### Finding the biaxial strain in its plane that gives VClO (single layer) a chosen work function

Goal of this search: a work function of 5.336 eV for VClO (single layer), with a tolerance of 0.020 eV. The setting varied is biaxial strain in its plane. Calculations use PBEsol in GPAW 26.7.0. The choice of settings is fixed. Calculations can be done at 0, +1.2, +2.4 and +4.8 %, and at no other values.

At 0 %, the first run gives 5.254 eV. The first run used the setting at one end of the range. Its result was too low. Only settings on one side remain, so +1.2 % comes next. It gives 5.341 eV. That is close enough to 5.336 eV. The search stops after two runs. Interpolating between the runs, the value would be exactly 5.336 eV near +1.13 %.